Among 12 crystals that contain yttrium, one was sought with a band gap of 2.950 eV, within 0.100 eV. The WC calculations, run in SIESTA, took one candidate at a time. The atomic positions and cells came from an earlier relaxation with r2SCAN.

The mean atomic mass was already known for every candidate, as the table below lists.

```
candidate          mean atomic mass (u)
Y2AlGa3N6 (Cm)                     41.5
Y2C (R-3m)                         63.3
YScO3 (I4/mcm)                     36.4
YGa3N4 (Cm)                        44.3
YGaInN3 (Imm2)                     52.6
YInN2 (C2/m)                       57.9
Y3NbO7 (Cmcm)                      42.9
YSc2InN4 (Pmm2)                    43.7
LaYO3 (R32)                        55.2
YGaN2 (C2/m)                       46.7
YSc2AlSi4O14 (C2)                  24.6
YAlIn2N4 (I-4)                     50.2
```

This rule held for crystals that contain yttrium in earlier results: those with a higher mean atomic mass mostly had a smaller band gap. It shaped the order of the search.

The search began with YGa3N4, which gave 1.316 eV. Since the value was below the target, YScO3 was tried next, with a lower mean atomic mass of 36.4 u. The result was 2.904 eV. This crystal met the target, and the search ended there.